Using SevenNet with SevenNet-l3i5, the search determines the biaxial strain in the (110) plane at which the density of YRh3B (Pm-3m) equals 8.81 g/cm³, within a tolerance of 0.02 g/cm³. No runs can be made between the listed settings, which are 0, +1.5, +3 and +4.5 %.

The first run, at 0 %, gives 9.06 g/cm³. It is known that stretching a crystal usually lowers its density. With the value so far too high, the workflow continues on the side this indicates and calculates +1.5 %, which yields 8.94 g/cm³. The linear estimate from the last two runs is about +3.1 %. Taking the nearest available setting, +3 %, the calculation gives 8.81 g/cm³. The value is close enough to the target, and the workflow ends the search at this point.

The table below lists every run described above, in the order in which it was made.

```
strain (%),density (g/cm³)
0,9.06
1.5,8.94
3,8.81
```